This section searches 14 crystals that contain phosphorus for a minimum optical phonon frequency of 140 cm⁻¹, within 5 cm⁻¹. Each candidate is calculated in turn with PET-OMat-S in UPET 0.3.1. Earlier calculations give the bulk modulus for every candidate. They are listed below.

| candidate | structure | bulk modulus (GPa) |
|---|---|---|
| GaIn4Sb3P2 | R3m | 43.3 |
| CrCo2ReP2 | Pmn2_1 | 235.3 |
| AlIn4P5 | R3m | 62.1 |
| NaLi2LaP2 | P-3m1 | 49.5 |
| In4SbAs2P | P-42m | 46.1 |
| In4BiSbP2 | Pmm2 | 41.8 |
| MnCrBiP | P3m1 | 62.9 |
| In2B2SbP3 | Fmm2 | 72.1 |
| MnFeP2 | Pmn2_1 | 177.4 |
| Al4AsP3 | P3m1 | 77.2 |
| In5As3P2 | Cm | 51.9 |
| MnRhB2P2 | Pm | 189.7 |
| Ga5P4N | Imm2 | 83.0 |
| Mn3CoNi2P3 | Amm2 | 160.6 |

Within crystals that contain phosphorus, the minimum optical phonon frequency is mostly higher where the bulk modulus is higher. This rule from earlier results directs the search. The search starts with In2B2SbP3. The result is 50 cm⁻¹. This result is too low. A crystal with a higher bulk modulus is therefore next. This is MnRhB2P2, with a bulk modulus of 189.7 GPa. It gives 157 cm⁻¹. A linear estimate gives about 171.0 GPa for the bulk modulus. Among the remaining crystals, MnFeP2 at 177.4 GPa is nearest. It gives 180 cm⁻¹. MnFeP2 does not follow the rule of thumb. Its result lies further from the target. Clearly the bulk modulus is not the whole story, and the search continues. Since the value is too high, a lower bulk modulus is looked for. Mn3CoNi2P3 (160.6 GPa) is chosen and gives 140 cm⁻¹. This is within the tolerance. This crystal is the one sought.